This section searches 9 films that contain gallium for an ionisation energy of 4.7 eV, with a tolerance of 0.1 eV. Each candidate is calculated in turn with r2SCAN+D4 using VASP. The crystal structures used in these calculations had previously been relaxed with PBEsol. The table below lists the band gap of every candidate, taken from earlier calculations.

| candidate | crystal structure | film | band gap (eV) |
|---|---|---|---|
| GaInSb2(100) | Pmn2_1 | 8.9 Å | 1.20 |
| AlGa4Sb5(11-20) | R3m | 8.7 Å | 0.79 |
| Ga3As2N(100) | Imm2 | 5.6 Å | 0.94 |
| GaIn2Sb3(100) | I-4m2 | 9.0 Å | 0.73 |
| LiGaO2(11-20) | R-3m | 8.7 Å | 3.17 |
| GaIn2SbAs2(11-20) | P3m1 | 4.3 Å | 1.63 |
| Al2GaInN4(010) | Cm | 8.1 Å | 1.84 |
| GaInN2(11-20) | P3m1 | 5.0 Å | 0.92 |
| GaN(10-10) | wurtzite | 5.5 Å | 2.26 |

For films that contain gallium, earlier results indicate that the band gap and the ionisation energy mostly rise together: a larger band gap tends to accompany a higher ionisation energy. The choice of candidates follows this. The first candidate is GaInSb2(100), with an ionisation energy of 5.0 eV. To bring the value down, the next candidate is GaIn2Sb3(100), with a smaller band gap of 0.73 eV. Its result is 4.7 eV. This crystal fulfils the condition, which concludes the search.